At what strain along [001] under uniaxial stress is the volume per atom of ZrHfO4 (P-4m2) equal to 10.731 Å³, within 0.020 Å³? PBEsol calculations in VASP 6.6.1 give the answer. The available settings are -3, -2, -1 and 0 %, and no others can be run.

A run at 0 % yields 10.943 Å³. The value so far is too high. Since stretching a crystal usually gives it more volume, the next setting is −1 %. It gives 10.858 Å³. The last step went the right way but not far enough. At −2 %, further on, the result is 10.774 Å³. The direction holds, so the next run continues to −3 %. It gives 10.691 Å³. Neither neighbour is within the tolerance: −3 % and −2 % bracket 10.731 Å³ but both miss. Closest: −3 %, at 10.691 Å³. A straight line between the two gives roughly −2.5 %.

The table gives every run from this text in the order it was made.

```json
[
  {"strain (%)": 0, "volume per atom (Å³)": 10.943},
  {"strain (%)": -1, "volume per atom (Å³)": 10.858},
  {"strain (%)": -2, "volume per atom (Å³)": 10.774},
  {"strain (%)": -3, "volume per atom (Å³)": 10.691}
]
```